We want the biaxial strain in the (001) plane at which SiC3 (P-4m2) has a minimum direct gap of 2.56 eV, to within 0.01 eV. To find it we run G0W0@PBE in ABINIT 10.8.3 at several settings. The crystal structures were relaxed beforehand with PBEsol, not with the method used for these values. Only 0, +1.5, +3 and +4.5 % are available as settings for a run.

The first run, at +3 %, gives 2.61 eV.
That is too high, and a single run does not tell us which way to go, so we make a second run at +4.5 %. It gives 2.56 eV.
That meets the target of 2.56 eV within the tolerance, so no further runs are needed.